Finding a crystal with a chosen band gap among crystals of space group P3m1 that contain chlorine

The question: which of 8 crystals of space group P3m1 that contain chlorine has a band gap of 1.443 eV, within 0.080 eV? The band gap is calculated with PBE in SIESTA, one candidate at a time. Each candidate's mean atomic mass is known in advance, as follows:

```
candidate   mean atomic mass (u)
CuAg2Br2Cl                  79.1
Cd2PCl                      72.8
K2CuBr2Cl                   56.2
Li2CuBr2Cl                  45.4
Hg2AsCl                    127.9
CuAu2Br2Cl                 108.8
Na2CuBr2Cl                  50.8
Ca2AsCl                     47.6
```

Among crystals of space group P3m1 that contain chlorine, a higher mean atomic mass mostly goes with a smaller band gap. Earlier results show this. It guides which candidate to try next. The search begins with CuAu2Br2Cl, which gives 0.000 eV. Too low. The next choice is K2CuBr2Cl, whose mean atomic mass is lower, at 56.2 u. Its result is 1.451 eV. This is the crystal we wanted. No further candidates are needed.